The biaxial strain in the (001) plane at which SiGe (P2_1/m) reaches a chosen in-plane stress

We look for the biaxial strain in the (001) plane that brings the in-plane stress of SiGe (P2_1/m) to 0.666 GPa, allowing a deviation of 0.200 GPa. Each run uses CHGNet 0.3.0 in the chgnet package. The available settings are -2.4, -1.2, +1.2 and +2.4 %, and no other values can be run.

Starting at -1.2 %, we obtain -0.880 GPa. The value so far is too low. Since more stretching needs more tensile stress, the next setting to try is +1.2 %, which gives 0.584 GPa. This is within the tolerance of the target, so the search ends here.